The question here is at which strain along [0001] under uniaxial stress the mean nearest-neighbour distance of Ga2AsP (P3m1) reaches 2.4080 Å, within 0.0009 Å. We answer it with PET-OMat-S+D3(BJ) calculations in UPET 0.3.1. Runs can be done at -0.8, 0, +0.8 and +1.6 %, but not at any setting in between or beyond.

Our starting point is 0 %, which gives 2.3958 Å. Physics helps here: stretching a crystal usually moves its atoms apart. As the current value is too low, we move to +1.6 %. The result is 2.4077 Å. That is close enough to the target of 2.4080 Å, so the search ends after two runs.